Target: a formation energy of −1.4929 eV/atom (tolerance 0.1000 eV/atom) among 12 crystals that contain lead. I run LDA in GPAW 26.7.0 on one candidate after another.

I already have the mean atomic mass for each of them:

```
candidate,mean atomic mass (u)
GePbTe2 (R3m),133.76
RhPb (CsCl type),155.06
TaPb2BiO6 (P4/mmm),90.03
SnPbCS (P3m1),92.50
Sr3Ti2PbO9 (P-3m1),47.32
CaZr2PbO6 (Pmm2),52.57
ZrTi2Pb3O9 (P4/mmm),63.50
Sn3Pb (Cu3Au type),140.83
SiPbF6 (R-3),43.66
AlAgPbAs2 (Pmmm),98.38
CsPbBr3 (Amm2),115.96
Ba5SrSnPbO2 (P4/mmm),113.22
```

My choice follows earlier results for crystals that contain lead, in which a higher mean atomic mass mostly came with a higher formation energy.

I begin with RhPb and get 0.0890 eV/atom.

Too high, so next a crystal with a lower mean atomic mass: Ba5SrSnPbO2, at 113.22 u. It gives −1.5765 eV/atom.

That is the one. I stop here.